Using PBE in Quantum ESPRESSO, we calculate the maximum atomic spin moment of 16 crystals that contain lead one at a time until one comes to 3.554 μB, within 0.100 μB. The density of states near the Fermi level of each candidate is known from earlier calculations and is listed below.

```json
[
  {"candidate": "Sr2MnRePb4", "structure": "I-4m2", "DOS within 0.2 eV of the Fermi level (states/eV per atom)": 0.8},
  {"candidate": "YCoPb5", "structure": "P4/mmm", "DOS within 0.2 eV of the Fermi level (states/eV per atom)": 0.6},
  {"candidate": "CoPbSO", "structure": "Cmcm", "DOS within 0.2 eV of the Fermi level (states/eV per atom)": 0.5},
  {"candidate": "FePbO2", "structure": "P4/mmm", "DOS within 0.2 eV of the Fermi level (states/eV per atom)": 0.5},
  {"candidate": "FePb2O3", "structure": "Immm", "DOS within 0.2 eV of the Fermi level (states/eV per atom)": 0.4},
  {"candidate": "ZrRuPb2O6", "structure": "R3m", "DOS within 0.2 eV of the Fermi level (states/eV per atom)": 0.3},
  {"candidate": "Mn2PbSb", "structure": "P-6m2", "DOS within 0.2 eV of the Fermi level (states/eV per atom)": 0.5},
  {"candidate": "BaSrRuPbO6", "structure": "I-4", "DOS within 0.2 eV of the Fermi level (states/eV per atom)": 0.2},
  {"candidate": "VPbSO2", "structure": "P4/mmm", "DOS within 0.2 eV of the Fermi level (states/eV per atom)": 0.3},
  {"candidate": "ZrRuPb2O6", "structure": "I4/m", "DOS within 0.2 eV of the Fermi level (states/eV per atom)": 0.3},
  {"candidate": "VPbSeO2", "structure": "P4/mmm", "DOS within 0.2 eV of the Fermi level (states/eV per atom)": 0.4},
  {"candidate": "BaMnPbBi", "structure": "Imm2", "DOS within 0.2 eV of the Fermi level (states/eV per atom)": 0.6},
  {"candidate": "NbRuPb2O6", "structure": "P4/mmm", "DOS within 0.2 eV of the Fermi level (states/eV per atom)": 0.3},
  {"candidate": "Sr2RuPbO6", "structure": "I4/m", "DOS within 0.2 eV of the Fermi level (states/eV per atom)": 0.2},
  {"candidate": "CaMn2Pb2", "structure": "I4/mmm", "DOS within 0.2 eV of the Fermi level (states/eV per atom)": 0.8},
  {"candidate": "CoHgPb4", "structure": "I422", "DOS within 0.2 eV of the Fermi level (states/eV per atom)": 0.9}
]
```

The choice is guided by what earlier results show for crystals that contain lead, namely that a higher density of states near the Fermi level mostly comes with a larger maximum atomic spin moment. We start with ZrRuPb2O6 (R3m), whose maximum atomic spin moment comes out as 1.087 μB. Since this falls short, we choose a candidate with a higher density of states near the Fermi level, namely Sr2MnRePb4 (0.8 states/eV per atom). Its result is 3.581 μB. That matches 3.554 μB within the tolerance, so this crystal is the one sought, found after two runs.